A formation energy of -1.5820 eV/atom, to within 0.0800 eV/atom, is the aim of a search among 13 crystals that contain lithium. Candidates are calculated one at a time with PBEsol in VASP.

The candidates are listed below together with their volume per atom, taken from earlier calculations.

```
candidate              volume per atom (Å³)
SrLi2Nb2Se7 (I4/mmm)                 22.429
LiRuN (P6_3mc)                       12.361
LiAuSb (P4_222)                      21.968
NaLi3PbO4 (P-1)                      11.107
LiBiSe3 (R-3c)                       24.065
K3LiO2 (Pn-3m)                       18.953
K2Li8NbSbO10 (P1)                    10.810
LiAl2AgTe4 (I-4)                     29.633
LiZnPO4 (I-4)                        11.860
KLiTa2O6 (Pmm2)                      12.562
LiAuO (Cmme)                         14.445
LiAlPF (P6_3mc)                      13.300
LiGaGe (half-Heusler)                17.445
```

Earlier results for crystals that contain lithium show that a larger volume per atom mostly goes with a higher formation energy. This is used to guide the choice.

For LiBiSe3, taken first, the formation energy is found to be -0.2363 eV/atom. This is too high, so a crystal with a smaller volume per atom is taken next: LiAuO, with 14.445 Å³. It gives -0.9371 eV/atom. The result exceeds the target, and a candidate with a smaller volume per atom is therefore chosen, namely K2Li8NbSbO10 (10.810 Å³). It yields -2.1040 eV/atom. From a linear estimate through the last two results, the target corresponds to a volume per atom of about 12.436 Å³. The closest remaining candidate is LiRuN, with 12.361 Å³, which yields -0.1659 eV/atom. The last two results, joined by a straight line, suggest a volume per atom of about 11.228 Å³. Among those left, NaLi3PbO4 (11.107 Å³) is closest, and it gives -1.5926 eV/atom. The crystal sought is thus found after five runs.